**Finding the biaxial strain in the (0001) plane that gives TiCrSiN (R3m) a chosen mean nearest-neighbour distance**

For TiCrSiN (R3m) I look for the biaxial strain in the (0001) plane at which the mean nearest-neighbour distance comes to 2.1497 Å, within 0.0010 Å, using MACE-MPA-0 calculations in MACE 0.3.16. The runs I have available cover -2, -1, 0, +1 and +2 % and nothing in between.

My first calculation is at 0 %. It gives 2.1462 Å. So far the result is too low, and I know that stretching a crystal usually moves its atoms apart. That points me to +1 %. It gives 2.1519 Å. The search stops here without success. The results for 0 % and +1 % enclose 2.1497 Å, but both fall outside the tolerance. Of the two, +1 % comes closest with 2.1519 Å. A linear estimate between them gives about +0.6 %.